The biaxial strain in the (001) plane at which Al2SnO5 (Cmcm) reaches a target minimum direct gap

We want to find the biaxial strain in the (001) plane at which the minimum direct gap of Al2SnO5 (Cmcm) reaches 3.286 eV, within 0.006 eV. To answer this, we run calculations with PBE in CP2K. We first relax all structures with PBEsol and then carry out the calculations on them. For this question, the available settings are -0.8, 0, +0.8 and +1.6 %, and we cannot compute any values in between.

The first run, at 0 %, gives 3.389 eV. Because the result is too high and one run gives no direction, we add a run at +0.8 %, which yields 3.342 eV. A linear estimate from the last two points puts the target at about +1.75 %. The closest setting available is +1.6 %, and it yields 3.285 eV. The search stops here, with three runs in total, because this value matches 3.286 eV closely enough.